## Searching crystals of space group P4/mmm that contain nickel for a target longitudinal speed of sound

The task is to find, among 9 crystals of space group P4/mmm that contain nickel, a crystal whose longitudinal speed of sound is 6.18 km/s within 0.03 km/s. Each candidate is calculated in turn with MEAM, using LAMMPS 22 Jul 2025. The table below lists the mean atomic mass of every candidate, known beforehand.

| candidate | mean atomic mass (u) |
|---|---|
| FeCo2Ni | 58.1 |
| Fe3CoNi2 | 57.3 |
| NiCu | 61.1 |
| MnCoNi6 | 58.3 |
| Fe9Co5Ni2 | 57.2 |
| AlNi | 42.8 |
| MnFeNi6 | 57.9 |
| NiPd | 82.6 |
| MnFe3Ni12 | 57.9 |

Earlier results hold a useful trend for crystals of space group P4/mmm that contain nickel. Their longitudinal speeds of sound mostly fall as their mean atomic masses rise, so a higher mean atomic mass points to a lower longitudinal speed of sound, and this guides the choice.

For the first candidate, NiCu, the result is 5.40 km/s. The value falls short of the target. A crystal with a lower mean atomic mass is next, AlNi with 42.8 u, and it gives 6.54 km/s. This is too high, so the next candidate has a higher mean atomic mass: Fe9Co5Ni2, at 57.2 u. It gives 5.98 km/s. The search ends without a match. From the results so far and the rule that guided the search, the wanted crystal should have a mean atomic mass between 42.8 u and 57.2 u. None of the untried candidates falls in that range. The closest result is that of Fe9Co5Ni2, with 5.98 km/s.